Finding a target effective hole mass among crystals of four elements

Which of 11 crystals of four elements has an effective hole mass of 0.398 mₑ, within 0.030 mₑ? The effective hole mass is calculated for one candidate at a time with PBEsol in PySCF. Earlier calculations give the minimum direct gap of each candidate:

```
candidate    structure  minimum direct gap (eV)
ZrTiPb2O6         Amm2                     2.14
Al2InSbAs2        Imm2                     0.48
Al3InAs2P2       P-4m2                     1.23
KLaTi2O6         Fm-3m                     1.67
Al2InSbAs2       I-4m2                     0.63
Al3InSb2As2      P-4m2                     0.84
HfTiPb2O6         P4mm                     2.71
ZrTiPb2O6       P4/mmm                     1.59
KLiH2Se2         P-4m2                     2.34
Al4SbAs2P         Pmm2                     0.70
HfTiPb2O6       P4/mmm                     1.60
```

Among crystals of four elements, a larger minimum direct gap mostly goes with a larger effective hole mass, according to earlier results. The search uses this.

The search starts with Al3InAs2P2, which gives 0.247 mₑ.

Too low. The next choice is HfTiPb2O6 (P4/mmm), whose minimum direct gap is larger at 1.60 eV. It yields 0.415 mₑ.

This is the crystal that was looked for, after two runs.